The runs below search 10 sheets that contain tellurium for one with an ionisation energy of 6.48 eV, within 0.05 eV. Candidates are taken in turn, and each is calculated with HSE06 in VASP. Structural relaxation was done in a separate, earlier step with PBE, and the values here were computed on the resulting structures. Earlier calculations supply the band gap of the candidates, and the table below gathers these values.

```
candidate      band gap (eV)
Zr4Te3SeS4               0.5
In8TeSe4S3               2.3
Bi3SbTe3Se3              0.9
Bi4Te3O3                 1.0
Bi6TeSe3S5               1.5
BiAs3Te4Se2              1.0
Hf6TeSe10S               1.2
Hf2Sn2TeSe4S3            0.6
InBi3Te3Se3              1.4
PtTe2                    1.1
```

For sheets that contain tellurium, earlier results show that the band gap and the ionisation energy mostly rise together, with a larger band gap usually meaning a higher ionisation energy. This pattern guided which candidates were tried.

1. A first calculation, for Hf6TeSe10S, returns 5.98 eV.
2. Since the value lies below the target, the search moves to a larger band gap and takes Bi6TeSe3S5 (1.5 eV), which yields 6.49 eV.

That result matches the target of 6.48 eV, so this crystal is the one that was sought.